**Finding the biaxial strain in the (001) plane that gives Ba2TiSnO6 (P4/mmm) a chosen minimum direct gap**

This section describes a search for the biaxial strain in the (001) plane that brings the minimum direct gap of Ba2TiSnO6 (P4/mmm) to 4.06 eV, within a tolerance of 0.01 eV. All runs used PBEsol0 in VASP 6.6.1. The crystal structures used here had been relaxed beforehand with r2SCAN. Runs could be performed only at 0, +1, +2 and +3 %.

At 0 %, the first calculation yields 4.19 eV.

Because the first run was made at an extreme setting and its value came out too high, the search can move in one direction only. With +1 %, the result is 4.15 eV.

Fitting a straight line to the last two points gives an estimate of about +3.3 %. The next run is at the nearest available setting, +3 %, and gives 4.06 eV.

With this, the target of 4.06 eV is met within the tolerance, and the search is finished after three runs.